### A search among crystals that contain hafnium for a crystal with a given mean nearest-neighbour distance

The mean nearest-neighbour distance of 11 crystals that contain hafnium is to be calculated with PET-OMat-S in UPET, one candidate at a time, until one meets 2.2829 Å within 0.0300 Å. For each candidate, the mean atomic mass is already available, as shown in the following table.

| candidate | structure | mean atomic mass (u) |
|---|---|---|
| Zr3Hf3Al2N2 | Amm2 | 89.11 |
| ZrHf3Si4 | Pm | 92.38 |
| HfNiGe2 | Pmn2_1 | 95.61 |
| HfGe2Sn | P-4m2 | 110.61 |
| ZrHfAl2Au2 | P-62m | 119.60 |
| HfTi2SnO8 | P2 | 43.41 |
| Hf2Ti2CrC5 | R-3m | 56.48 |
| BaSrHf2O6 | P4/mmm | 67.79 |
| Hf2TaC3 | Immm | 95.66 |
| Hf4CdPt | C2/m | 170.24 |
| Hf3NbO8 | P-4m2 | 63.03 |

The choice of candidates was guided by earlier results for crystals that contain hafnium, in which a higher mean atomic mass mostly came with a larger mean nearest-neighbour distance.

We begin with Zr3Hf3Al2N2, which gives 2.3767 Å. This is too high, so a crystal with a lower mean atomic mass comes next: BaSrHf2O6, whose mean atomic mass is 67.79 u. It gives 2.2557 Å. Its value matches the target of 2.2829 Å within the tolerance, so this crystal is the one the search was looking for.